# Selection of a crystal from films that contain selenium for a set minimum direct gap

The aim was to find which of 14 films that contain selenium had a minimum direct gap of 1.286 eV, within 0.050 eV. The minimum direct gap was calculated with PBE in VASP for one candidate at a time. For each candidate, the mean nearest-neighbour distance obtained in earlier calculations is listed in the table that follows.

```
candidate         crystal structure                     film  mean nearest-neighbour distance (Å)
In2Sb2Te5Se(010)                 Cm                    4.3 Å                                 2.74
Pb5Te4Se(100)                  C2/m                   19.8 Å                                 3.09
Pb2SeS(11-20)                  P3m1                    7.6 Å                                 2.77
CdPbSeS(10-10)               P6_3mc                    3.6 Å                                 2.63
HgSe(110)               zinc blende                    6.7 Å                                 2.66
Zn5Se4S(11-20)                  R3m                    8.0 Å                                 2.39
Zr5Se2O8(001)                     –  14 Å, Se at the surface                                 2.15
Zn2CdSe3(010)                  Imm2                    6.2 Å                                 2.48
TlAgSe(010)                    Pnma                    9.4 Å                                 2.78
ZnCdSe2(11-20)                 P3m1                    4.2 Å                                 2.46
Sb4Te5Se(010)                    Cm                    4.2 Å                                 2.74
PbSe(001)                 rock salt                    9.3 Å                                 3.01
Cd3TeSe2(11-20)                P3m1                    6.7 Å                                 2.67
InAuTeSe(11-20)                 R3m                    4.5 Å                                 2.61
```

For films that contain selenium, previous results indicated that the mean nearest-neighbour distance and the minimum direct gap mostly moved in opposite directions, those with a larger mean nearest-neighbour distance having a smaller minimum direct gap. This informed the selection.

1. CdPbSeS(10-10) was calculated first, and its minimum direct gap was found to be 1.690 eV.
2. Being too high, the result led to the choice of TlAgSe(010), a crystal with a larger mean nearest-neighbour distance of 2.78 Å, which yielded 1.278 eV.

This result identified the crystal that had been sought, after two runs.